**Matching a wanted lattice parameter a within crystals of space group R3m that contain phosphorus**

The question here is which of 8 crystals of space group R3m that contain phosphorus has a lattice parameter a of 4.31 Å, within 0.03 Å. We calculate the lattice parameter a for one candidate at a time, using PW91 in SIESTA.

We start from the known mean atomic mass of each candidate, listed here.

| candidate | mean atomic mass (u) |
|---|---|
| In2SbP | 95.59 |
| In5Sb4P | 109.21 |
| Ga7Sb4P3 | 76.29 |
| Ga3In2P5 | 59.37 |
| InBP2 | 46.89 |
| Al7Sb4P3 | 54.92 |
| B7Sb4P3 | 46.83 |
| In7Sb4P3 | 98.84 |

To choose among the candidates, we relied on a trend seen in earlier results for crystals of space group R3m that contain phosphorus: a higher mean atomic mass mostly comes with a larger lattice parameter a.

For B7Sb4P3, the first candidate, the calculated lattice parameter a is 3.55 Å. The last result falls short, so we go to In2SbP, where the mean atomic mass is higher (95.59 u). The calculation gives 4.47 Å. Since the value is too high, the next choice is Ga3In2P5, with a lower mean atomic mass of 59.37 u. Its result is 4.04 Å. The next candidate is chosen with a straight line through the last two results, which meets the target at a mean atomic mass of about 82.11 u. This is closest to Ga7Sb4P3 (76.29 u), which gives 4.21 Å. The search is stopped at this point. Taken together, the results and the search rule place the mean atomic mass of the wanted crystal between 76.29 u and 95.59 u, with 4.31 Å as the aim. No untried candidate has a mean atomic mass inside that interval. The nearest value we obtained was 4.21 Å, for Ga7Sb4P3.